**Target density in crystals of space group Cmcm: a candidate search**

The search is for a crystal among 11 crystals of space group Cmcm whose density is 1.436 g/cm³ within 0.300 g/cm³. Calculations with r2SCAN in VASP are done for one candidate at a time.

For each candidate, the mean atomic mass is already available:

```
candidate	mean atomic mass (u)
PbS	119.63
ScAl	35.97
PbSbBrO2	88.17
K	39.10
Ga	69.72
GaP	50.35
Ta3N5	76.61
Ge	72.63
PbSe	143.09
YAu	142.94
Au	196.97
```

Among crystals of space group Cmcm, mean atomic mass and density mostly rise together according to earlier results. This trend was used to pick the next candidate.

1. Starting with Ge, a value of 6.460 g/cm³ is found.
2. The value is too high. A candidate with a lower mean atomic mass, K at 39.10 u, was calculated next and yields 0.842 g/cm³.
3. To bring the result up, GaP was tried, having a higher mean atomic mass of 50.35 u. It gives 4.527 g/cm³.

No crystal meeting the criterion was identified in three runs. The required mean atomic mass is estimated to lie between 39.10 u and 50.35 u, judging from the results obtained and the rule followed in the search. None of the candidates not yet computed has a value in that range. The best result was recorded for K: 0.842 g/cm³.